### Selection of a crystal with a required minimum direct gap from crystals of space group I4mm

Which of 9 crystals of space group I4mm has a minimum direct gap of 1.421 eV, to within 0.080 eV? Candidates are calculated one after another with rSCAN in VASP. The structural parameters on which these values rest were obtained in an earlier relaxation with PBEsol.

Each candidate is listed below with its previously known mean atomic mass.

| candidate | mean atomic mass (u) |
|---|---|
| TaSbO5 | 55 |
| YSc3AlN5 | 32 |
| YSc3GaN5 | 36 |
| HfSnPb3O7 | 86 |
| YSc3InN5 | 41 |
| ScAlInN3 | 38 |
| WSnO5 | 55 |
| WGeO5 | 48 |
| Sr3NbAlO7 | 41 |

Previous results for crystals of space group I4mm suggest that the minimum direct gap is mostly larger when the mean atomic mass is higher, and the candidates are chosen accordingly.

The search begins with HfSnPb3O7, for which the calculated minimum direct gap is 2.436 eV. With the value too high, TaSbO5 is chosen next for its lower mean atomic mass of 55 u. The calculation returns 2.473 eV. The result for TaSbO5 runs against the expected trend, moving away from the target. The mean atomic mass therefore offers only partial guidance, and the search continues. With the value too high, ScAlInN3 is chosen next for its lower mean atomic mass of 38 u. The calculation returns 1.382 eV. With this result inside the tolerance, the crystal sought has been found after three runs.